We look for the share of Nb replaced by Ta that brings the lattice parameter a of Nb3Sb (Pm-3n) to 5.2949 Å, to within 0.0010 Å, calculating with MACE-MPA-0 in MACE 0.3.16. Only the settings 0, 33.3, 66.7, 83.3 and 100 % were available for the calculations.

The first run, at 33.3 %, gives 5.3076 Å. The value is above the target. With only one run we cannot tell which direction helps, so we try 0 % as well, which gives 5.3198 Å. From the last two runs, a linear estimate gives about 68 %. We take the nearest available setting, 66.7 %, and obtain 5.2980 Å. The straight line through the last two points meets the target at roughly 76 %. At 83.3 %, the closest available setting, the result is 5.2945 Å. With this result inside the tolerance, we can stop the search.